# The change in volume per atom across point defects in crystals that contain selenium and how to locate a target value

Among 10 point defects in crystals that contain selenium, we look for a change in volume per atom of −0.9 %, within 0.1 %. The change in volume per atom of each candidate is calculated in turn, with PBE+D3(BJ) in VASP. Before starting, it helps to look at what is already known. The distance to the site's neighbours of each candidate has been calculated before and is given below.

\begin{tabular}{lrrr}
\hline
candidate & crystal structure & defect & mean distance to neighbours (Å) \\
\hline
HfSeS & P-6m2 & Cl-doped, cell of 24 atoms & 2.66 \\
TiMoSeS3 & P3m1 & In-doped, cell of 24 atoms & 2.58 \\
HfSnSe3S & P3m1 & Cl-doped, cell of 24 atoms & 2.78 \\
TiPtSe4 & P-3m1 & 6.25\% As & 2.57 \\
MoSeS & R3m & 8.33\% Cl & 2.48 \\
Se & P3\_121 & Bi-doped, +3\% biaxial strain in the (0001) plane, cell of 27 atoms & 2.75 \\
BiSb3Te2Se4 & Pm & Si-doped, cell of 30 atoms & 2.44 \\
PtSn2Se5S & Cm & 6.67\% As & 2.65 \\
Hf4TeSe6S & Pm & P-doped, cell of 24 atoms & 2.54 \\
Pt4Te3Se5 & P3m1 & Bi-doped, cell of 36 atoms & 2.74 \\
\hline
\end{tabular}

Earlier results for point defects in crystals that contain selenium show that those with a larger distance to the site's neighbours mostly have a larger change in volume per atom. We use this to guide the choice.

The first candidate is Si-doped BiSb3Te2Se4, and its change in volume per atom comes out as −1.9 %. Since we are below the target, we move to a larger distance to the site's neighbours. The candidate is P-doped Hf4TeSe6S (2.54 Å), and it gives −1.7 %. That is too low, so we turn to a crystal with a larger distance to the site's neighbours: In-doped TiMoSeS3, with 2.58 Å. It gives 2.5 %. Fitting a straight line through the last two points, we aim for a distance to the site's neighbours of about 2.55 Å. That leads us to TiPtSe4 with 6.25% As (2.57 Å), which gives −0.9 %. That is within the tolerance, so this crystal is the one we wanted.